**Picking a crystal by its minimum direct gap among crystals of four elements**

Out of 13 crystals of four elements, we want the one with a minimum direct gap of 2.76 eV, within 0.10 eV. Candidates are calculated in turn with mBJ, using VASP 6.6.1. Before these calculations, the structures had been relaxed with PBEsol. This table gives the known mean atomic mass for every candidate.

| candidate | structure | mean atomic mass (u) |
|---|---|---|
| SiGePb2O8 | P3 | 53.6 |
| AlGaIn2Te6 | P1 | 109.2 |
| LuCuIN | P3m1 | 94.9 |
| Sr2ZrSnO6 | Fm-3m | 48.1 |
| Rb2LiRhF6 | P-3m1 | 39.5 |
| Rb2HgSnTe4 | I-42m | 125.1 |
| MgAlInO4 | R3m | 32.9 |
| RbLaSn2O6 | I-42m | 55.8 |
| ZrTi2Pb3O9 | P4/mmm | 63.5 |
| GaAgHg2O4 | P2/m | 80.3 |
| Li2TaNbO6 | R-3 | 38.4 |
| Ga2Cu2SeS3 | C2 | 55.2 |
| AlInCu2O4 | P-3m1 | 41.6 |

Among crystals of four elements, a higher mean atomic mass has mostly gone with a smaller minimum direct gap in earlier results. That guides which candidate we try.

For Li2TaNbO6, the first candidate, the minimum direct gap is 3.98 eV. Too high. We move to a higher mean atomic mass and take ZrTi2Pb3O9, with 63.5 u, which gives 2.33 eV. Fit a straight line to the last two results and the target falls at a mean atomic mass of roughly 57.0 u. We take RbLaSn2O6, with 55.8 u, and get 2.76 eV. This is the crystal we were after, found after three runs.